For GaN (wurtzite), we look for the share of N replaced by As that gives a lattice parameter c of 6.06 Å within 0.07 Å. Each run is a calculation with PET-MAD-S 1.6 in UPET. Calculations can be carried out only at the following settings: 0, 16.7, 66.7, 83.3 and 100 %.

The first run, at 16.7 %, gives 5.40 Å. The value is below the target, and one run alone does not indicate the direction of change. A second run at 0 % gives 5.19 Å. A linear estimate from the last two runs places the target near 69 %. We therefore run at 66.7 %, the closest setting available, and obtain 6.07 Å. The result falls within the tolerance, and the search stops after three runs.